We search 12 crystals that contain cerium for a minimum direct gap of 1.77 eV, within 0.04 eV, calculating one candidate at a time with PBEsol in the unnamed plane-wave code.

For reference, the table lists the formation energy of each candidate, taken from earlier calculations.

```
candidate	formation energy (eV/atom)
Th2CeO6 (Immm)	-3.81
Ce3ZrO8 (C2/c)	-3.47
Ce3HfO8 (C2/m)	-3.47
Ce3HfO8 (P4/mmm)	-3.46
BaCe2SnO6 (R3)	-2.80
Ce3TiO8 (C2/m)	-3.26
CeTeO (half-Heusler)	-1.16
Ce3SnO8 (C2/m)	-2.95
Ce2ZrO6 (P-3m1)	-3.47
Ce3ZrO8 (C2/m)	-3.47
CeSeO (half-Heusler)	-1.83
Ce3ZrO8 (P4/mmm)	-3.47
```

Earlier results for crystals that contain cerium show that those with a higher formation energy mostly have a smaller minimum direct gap, and we use this to guide the choice of the next candidate. The first candidate is Ce3ZrO8 (P4/mmm), whose minimum direct gap comes out at 2.00 eV. The value is too high. A higher formation energy should help, so we take Ce3SnO8, whose formation energy is -2.95 eV/atom, and obtain 1.76 eV. The search is thus finished after two runs, since this crystal is the one we set out to find.